Which of the crystals that contain sulfur has the mean nearest-neighbour distance we want

Among 14 crystals that contain sulfur, we want the one that reaches a mean nearest-neighbour distance of 2.7018 Å, within 0.0200 Å. We compute the mean nearest-neighbour distance with PBEsol in VASP 6.6.1, one crystal after another.

Here is the mean atomic mass for all the candidates, known before we begin:

```
candidate    structure  mean atomic mass (u)
MgZn2Se2S         Imm2                  57.5
Ga3TlS4           I422                  67.7
Ba2Co2S2OF2     I4/mmm                  56.7
Si3SnSe4S4          P1                  53.9
AlTlSeS            R3m                  85.6
Cd12TeSe2S9       P31m                  80.1
Cd2SnSe2S         I4mm                  88.9
Zn3CdSeS3           Cm                  60.5
Mg6Se5S          P-62m                  47.7
Y3ScS4           Pm-3m                  55.0
NiS2              Pa-3                  40.9
CdCu2SnS4          I-4                  60.8
In2Ag2TeS3          C2                  83.6
MgZn3S4          I-42m                  43.6
```

If we look at earlier results for crystals that contain sulfur, a higher mean atomic mass mostly comes with a larger mean nearest-neighbour distance. We choose the next candidate with that in mind.

The first candidate is Cd12TeSe2S9, which gives 2.5455 Å. That is too low, so we pick a crystal with a higher mean atomic mass: Cd2SnSe2S, at 88.9 u, which gives 2.7191 Å. With 2.7191 Å, Cd2SnSe2S meets the target of 2.7018 Å, and we stop.